The question was which of 14 films with (110) faces that contain fluorine had an electron affinity of 2.2 eV, within 0.2 eV. The electron affinity was calculated for one candidate at a time with PBEsol in GPAW 26.7.0. Below, each candidate is listed with its band gap, taken from earlier calculations.

| candidate | crystal structure | film | band gap (eV) |
|---|---|---|---|
| CdF2(110) | fluorite | 15.2 Å | 2.77 |
| CsRbNiF6(110) | F-43m | 9.2 Å | 1.49 |
| Cs5Cl3F2(110) | – | 14 Å, F at the surface | 3.71 |
| CsBrF(110) | I4/mmm | 12.1 Å | 2.63 |
| Cs2NaFeF6(110) | Fm-3m | 9.2 Å | 0.88 |
| KF(110) | rock salt | 16.9 Å | 4.83 |
| ZrNF(110) | half-Heusler | 7.3 Å | 3.25 |
| SrF2(110) | fluorite | 14.3 Å | 5.64 |
| MgF2(110) | rutile | 9.8 Å | 5.89 |
| MgZnHF3(110) | Cmcm | 4.5 Å | 5.92 |
| Cs2InAgF6(110) | Fm-3m | 6.4 Å | 2.50 |
| CaHF(110) | half-Heusler | 9.5 Å | 3.86 |
| Na2HF(110) | P4/mmm | 7.0 Å | 3.75 |
| Na4H3F(110) | P4/mmm | 7.1 Å | 3.47 |

Among films with (110) faces that contain fluorine, a larger band gap had mostly gone with a smaller electron affinity in earlier results. The choice was guided by this.

First, Cs5Cl3F2(110) was taken, giving an electron affinity of 0.7 eV. Too low. The search moved to a smaller band gap and chose CsBrF(110), at 2.63 eV, which gave 3.0 eV. The straight line through the last two points reached the target at a band gap near 3.01 eV. The next candidate was therefore CdF2(110), whose band gap is 2.77 eV. It gave 4.6 eV. Contrary to the rule of thumb, CdF2(110) gave a value further from the target. The band gap alone did not decide the outcome. A candidate with a larger band gap was needed because the result was too high. Na4H3F(110), with 3.47 eV, gave 0.8 eV. A straight line through the last two results put the target at a band gap of about 3.21 eV. Of the remaining candidates, ZrNF(110) came nearest, at 3.25 eV, and it gave 2.0 eV. This crystal matched the target of 2.2 eV, and the search was ended after five runs.